Which of 13 crystals of space group P4/mmm had a formation energy of −1.39 eV/atom, within 0.09 eV/atom? We calculated one candidate after another with MACE-MPA-0 in MACE.

Earlier calculations had given the mean nearest-neighbour distance for every candidate, as listed below.

| candidate | mean nearest-neighbour distance (Å) |
|---|---|
| FePt6Si | 2.7582 |
| Sr2TaAlO6 | 2.1070 |
| HfPbSO2 | 2.3485 |
| Ca2LiInO4 | 2.1526 |
| Ba2TaOsO6 | 2.1852 |
| Cs2BrCl | 3.6965 |
| TiPtSi2 | 2.6334 |
| HfTiPb2O6 | 2.1644 |
| Ge2Sn2Te3Se | 3.0239 |
| KLuSn2O6 | 2.1826 |
| TaVW2 | 2.7490 |
| HfMo3N4 | 2.1365 |
| NaLaTi2S6 | 2.5522 |

Earlier results for crystals of space group P4/mmm showed that those with a larger mean nearest-neighbour distance mostly had a higher formation energy, and this guided the choice.

First, Sr2TaAlO6 was calculated and gave −3.17 eV/atom.

To bring the value up, we picked Ge2Sn2Te3Se, with a larger mean nearest-neighbour distance of 3.0239 Å, and obtained −0.20 eV/atom.

The linear estimate pointed to a mean nearest-neighbour distance of about 2.6565 Å. Among the remaining candidates, TiPtSi2 was nearest with 2.6334 Å, and it gave −0.60 eV/atom.

The value exceeded the target, so we moved to a smaller mean nearest-neighbour distance and took HfPbSO2 (2.3485 Å), which gave −2.12 eV/atom.

Following a straight line through the last two points to a mean nearest-neighbour distance of about 2.4853 Å, we chose NaLaTi2S6 (2.5522 Å). The result was −1.37 eV/atom.

This was the crystal being looked for, and the search ended there.